# Locating a crystal with a given volume per atom among crystals that contain nitrogen

We have 11 crystals that contain nitrogen and want one with a volume per atom of 9.7 Å³, give or take 0.3 Å³. The volume per atom is obtained from PBE calculations in the unnamed plane-wave code, for one candidate after another.

For each candidate the mean atomic mass is known in advance, as shown in the following table.

| candidate | mean atomic mass (u) |
|---|---|
| SiN (rock salt) | 21.0 |
| Zr5TiN6 (P-6m2) | 49.0 |
| LaNb2N3 (P4/mmm) | 61.1 |
| SiN (wurtzite) | 21.0 |
| ScB2N3 (P-62m) | 18.1 |
| HfTaN3 (Cc) | 80.3 |
| Mg3TiN3 (P6_3/mmc) | 23.3 |
| Y3AlN4 (P4/mmm) | 43.7 |
| ZrZnN (P-6m2) | 56.9 |
| B6N (P6mm) | 11.3 |
| Al2BN3 (R-3m) | 17.8 |

The choice is guided by what earlier results show for crystals that contain nitrogen, namely that a higher mean atomic mass mostly comes with a larger volume per atom.

The first candidate is ScB2N3, with a volume per atom of 9.3 Å³. That is too low, so next we take a crystal with a higher mean atomic mass: SiN (rock salt), whose mean atomic mass is 21.0 u. It gives 9.7 Å³. So this crystal is the answer, matching 9.7 Å³ closely enough.